### Tuning the density of AlNi (CsCl type) by pressure

For AlNi (CsCl type), the pressure is sought at which the density equals 6.54 g/cm³ to within 0.09 g/cm³. The calculations employ r2SCAN and were run in the unnamed plane-wave code. Only the settings -2, -1, 0, 3, 7, 15, 30, 50, 75 and 100 GPa are open to calculation in the present work.

The initial run was made at 0 GPa and produced 6.06 g/cm³. Because pressure raises the density, a value that is too low indicates which side of the range to pursue. The run at 3 GPa was chosen on that basis and yields 6.16 g/cm³. A linear estimate from the last two results places the target at about 14.4 GPa. The run was made at 15 GPa, the closest setting available, and yielded 6.52 g/cm³. With 6.52 g/cm³ at 15 GPa, the target has been met, after three runs.

The table below gives the complete record of runs, arranged in the order in which they were made.

```
pressure (GPa)	density (g/cm³)
0	6.06
3	6.16
15	6.52
```